## Search over biaxial strain in the (001) plane for a given in-plane stress of Cd4TeSe2S (Pm)

The question is which biaxial strain in the (001) plane brings the in-plane stress of Cd4TeSe2S (Pm) to 1.4 GPa, with a tolerance of 0.1 GPa. It is answered with r2SCAN calculations in VASP 6.6.1. Only the following settings can be computed: -2, -1, +1 and +2 %.

The first run, at −2 %, gives −1.4 GPa. The value so far is too low. Since more stretching needs more tensile stress, the next setting is +1 %, which gives 0.7 GPa. The linear estimate from the last two runs is about +2.0 %. The closest setting that can be run is +2 %, and it gives 1.4 GPa. This meets the target within the tolerance. The search ends after three runs.